One of 12 crystals of space group Cm with a minimum optical phonon frequency of 75.10 cm⁻¹, within a tolerance of 4.00 cm⁻¹, is sought. The candidates are calculated in turn with PET-OMat-S, using UPET 0.3.1. Earlier calculations provide the bulk modulus for every candidate. These values are collected in the following table.

| candidate | bulk modulus (GPa) |
|---|---|
| TaMo5N6 | 350.68 |
| ZrTi2V2N5 | 246.27 |
| Si6SnC | 90.47 |
| Sc2Nb2AgAu | 102.61 |
| Si9C | 97.65 |
| Sc2FeBiO6 | 53.54 |
| Ge5SnTe4Se2 | 30.07 |
| Nb3VC2N2 | 294.95 |
| Al4Co3 | 117.39 |
| GeSnPb3 | 30.39 |
| Al2In6PN7 | 114.53 |
| Sc3AlGa2N6 | 129.12 |

For crystals of space group Cm, a higher bulk modulus has mostly been found to go with a higher minimum optical phonon frequency in earlier results, and the choice of the next candidate is guided accordingly. The search begins with Sc3AlGa2N6, and its minimum optical phonon frequency is found to be 114.06 cm⁻¹. Since the value exceeds the target, a candidate with a lower bulk modulus is chosen, namely GeSnPb3 (30.39 GPa). The calculation yields 16.40 cm⁻¹. A linear estimate from the last two results puts the target at a bulk modulus of about 89.73 GPa. The closest remaining candidate is Si6SnC (90.47 GPa), for which 77.10 cm⁻¹ is obtained. The result lies within the tolerance of the target, so this is the crystal that was looked for, and the search is concluded after three runs.